You want to know what pressure brings the density of ScCu2 (I4/mmm) to 6.796 g/cm³, give or take 0.030 g/cm³. I find out with PBEsol in VASP. Keep in mind that the setup allows 0, 2.5, 5 and 10 GPa and nothing else.

The first run, at 0 GPa, gives 6.533 g/cm³. The value so far is too low. Since pressure raises the density, I move to 2.5 GPa, which gives 6.672 g/cm³. Drawing a straight line through the last two results, I expect the target near 4.7 GPa. I run the nearest available setting, 5 GPa, and get 6.801 g/cm³. This lies within the tolerance, so I stop the search.

For reference, this table collects every run from the text above, in the order in which I ran them.

\begin{tabular}{lr}
\hline
pressure (GPa) & density (g/cm³) \\
\hline
0 & 6.533 \\
2.5 & 6.672 \\
5 & 6.801 \\
\hline
\end{tabular}